Runs with SCAN in VASP are used to find the pressure at which RbPbBr3 (cubic perovskite) reaches an effective hole mass of 0.07 mₑ. A deviation of up to 0.01 mₑ is accepted. We can run at 0, 2, 4 and 6 GPa. No other settings are possible.

The search begins with a run at 4 GPa, which gives 0.10 mₑ. Too high so far. To find the direction, we try 6 GPa. The result is 0.07 mₑ. This result meets the target. The search stops after two runs.